### Adjusting biaxial strain in the (0001) plane to reach a target volume per atom in Si3Ge3N8 (R3)

For Si3Ge3N8 (R3), the biaxial strain in the (0001) plane is varied until the volume per atom comes to 10.641 Å³ within 0.020 Å³, with each run calculated by MACE-MPA-0 in MACE. At present, the calculations can be carried out at -1, -0.5, 0, +0.5 and +1 % only.

A first run at 0 % comes out at 10.726 Å³.
Our value at this stage is too high, and stretching a crystal usually gives it more volume. The next setting is therefore −0.5 %, with a result of 10.648 Å³.
Here the result falls within the tolerance around the target 10.641 Å³, and the search ends.